**Searching crystals that contain calcium for a target minimum direct gap**

Among 14 crystals that contain calcium, we want the one whose minimum direct gap lies within 0.20 eV of 5.09 eV. We calculate the minimum direct gap for one candidate at a time with PBEsol, using CP2K. Keep in mind that the geometries come from an earlier relaxation with r2SCAN. The mean atomic mass is already known for every candidate and is listed below.

| candidate | structure | mean atomic mass (u) |
|---|---|---|
| Ca2SiO4 | P-3m1 | 25 |
| CaWO4 | I4_1/a | 48 |
| Ca2ZrSnS6 | P2_1/c | 48 |
| Ca2SiO4 | I4/mmm | 25 |
| CaSO4 | Cmcm | 23 |
| CaMgSi2O6 | C2/c | 22 |
| SrCaPt2O6 | P-6m2 | 61 |
| CaSn2PbO6 | Fm-3m | 58 |
| CaZnSi2O6 | C2/c | 26 |
| Ca3HfTi2O9 | P-3m1 | 36 |
| CaInAsSe | R3m | 77 |
| Ca2ScSbO6 | P4/mmm | 34 |
| CaF2 | P6_3/mmc | 26 |
| Ca2TiSnO6 | Fm-3m | 34 |

For crystals that contain calcium, previous results indicate that the minimum direct gap mostly falls as the mean atomic mass rises: a higher mean atomic mass tends to mean a smaller minimum direct gap. The choice of candidate follows this trend.

1. First up is CaInAsSe, with a calculated minimum direct gap of 0.34 eV.
2. That is below the target, so the next candidate should have a lower mean atomic mass: Ca3HfTi2O9, whose mean atomic mass is 36 u. It gives 2.47 eV.
3. Since the value is too low, the next choice is CaMgSi2O6, whose mean atomic mass of 22 u is lower. It yields 5.03 eV.

That result is within the tolerance, so this crystal is the one sought.